Finding the biaxial strain in the (0001) plane that gives RbPb2PBr2 (P-6m2) a target volume per atom

To find the biaxial strain in the (0001) plane that brings the volume per atom of RbPb2PBr2 (P-6m2) to 32.57 Å³ (within 0.08 Å³), I ran a series of PET-MAD-S 1.6 calculations with UPET 0.3.1. You can't pick an arbitrary value here. Runs are possible only at -2, -1, 0, +1 and +2 %.

I started at -2 %, which gives 31.49 Å³.
At this point the result is too low. The physics helps here: stretching a crystal usually gives it more volume. So 0 % is the sensible next step, and it returns 32.33 Å³.
A straight line through the last two runs reaches the target at about +0.6 %. The nearest available setting is +1 %, which gives 32.75 Å³.
Neither 0 % nor +1 % is within the tolerance, although the target of 32.57 Å³ sits between their results and no setting lies between them. The closest result belongs to +1 %: 32.75 Å³. A linear estimate places the target at about +0.6 %.